# Which of the crystals with the wurtzite structure has the wanted minimum direct gap

The task is to find, among 12 crystals with the wurtzite structure, a crystal whose minimum direct gap is 1.2 eV within 0.1 eV. Calculations with rev-vdW-DF2 in CP2K treat one candidate after another. The mean atomic mass of each candidate is already known and listed below.

```json
[
  {"candidate": "BP", "mean atomic mass (u)": 21},
  {"candidate": "CdTe", "mean atomic mass (u)": 120},
  {"candidate": "SiGe", "mean atomic mass (u)": 50},
  {"candidate": "AlAs", "mean atomic mass (u)": 51},
  {"candidate": "AlP", "mean atomic mass (u)": 29},
  {"candidate": "ZnTe", "mean atomic mass (u)": 96},
  {"candidate": "ZnS", "mean atomic mass (u)": 49},
  {"candidate": "SnC", "mean atomic mass (u)": 65},
  {"candidate": "LiCl", "mean atomic mass (u)": 21},
  {"candidate": "CdS", "mean atomic mass (u)": 72},
  {"candidate": "SiC", "mean atomic mass (u)": 20},
  {"candidate": "SiSn", "mean atomic mass (u)": 73}
]
```

Within crystals with the wurtzite structure, earlier results link a higher mean atomic mass to a smaller minimum direct gap in most cases. This points the search to the next candidate.

Starting with ZnTe, we obtain a minimum direct gap of 0.9 eV.

Too low. The next candidate should have a lower mean atomic mass, so we take SiSn (73 u). Its result is 0.2 eV.

Against the rule of thumb, SiSn lies further from the target. Other factors than the mean atomic mass play a part, and we go on. Since the value falls short of the target, AlAs follows, with a lower mean atomic mass of 51 u. It yields 1.7 eV.

Based on a straight line through the last two values, the target lies at a mean atomic mass of approximately 58 u. The closest candidate not yet calculated is SnC, at 65 u, and its result is 1.2 eV.

That settles the search: this crystal is the one wanted.